The question was at which biaxial strain in the (001) plane the volume per atom of SnPbTeS (Pmm2) would be 32.43 Å³, with a tolerance of 0.10 Å³. It was answered by runs with r2SCAN in VASP. At no setting other than -3, -1.5, 0, +1.5 and +3 % was a run possible.

At 0 %, the starting point, the result was 31.36 Å³. The result up to this point was too low. Because stretching a crystal usually gives it more volume, the setting was changed to +1.5 %. This gave 31.91 Å³. A linear estimate from the last two runs gave about +2.9 %, and the calculation was therefore made at +3 %, the nearest setting, yielding 32.49 Å³. This was within the tolerance, and the search ended.